This part of the report searches 14 crystals that contain nitrogen for one with an effective electron mass of 0.89 mₑ, within 0.05 mₑ, and the effective electron mass of each candidate is calculated in turn with r2SCAN in the unnamed code.

The band gap of each candidate is already known from earlier calculations and is listed in the table below.

\begin{tabular}{lrr}
\hline
candidate & structure & band gap (eV) \\
\hline
ScAl2GaN4 & Pm & 3.724 \\
YSc2AlN4 & R3m & 0.592 \\
CaHfN2 & I4\_1/amd & 0.498 \\
ZnBeGe2N4 & I-4 & 2.905 \\
ScAl2N3 & P6\_3mc & 3.600 \\
TiCdN2 & P3m1 & 0.977 \\
InBiC3N6 & R3c & 2.998 \\
YMgGaSnN4 & Pm & 1.205 \\
Ga5InN6 & P3m1 & 1.187 \\
Al5GaAs3P2N & Cm & 0.425 \\
MgGeN2 & I-42d & 3.187 \\
Sc2AlIn2N5 & C2/m & 1.962 \\
Sr2H3NO6 & P-62m & 3.369 \\
Al5AsN4 & I-4 & 2.379 \\
\hline
\end{tabular}

Previous results for crystals that contain nitrogen reveal a tendency for a larger band gap to accompany a larger effective electron mass, and the candidates were chosen with this in mind. The search begins with ZnBeGe2N4, for which the calculation gives 0.26 mₑ. The value is below the target, so the search moves to a candidate with a larger band gap. This is ScAl2N3, whose band gap is 3.600 eV, and it gives 0.90 mₑ. Since this result lies within the tolerance, this crystal is the one being looked for, and the search was complete after two runs.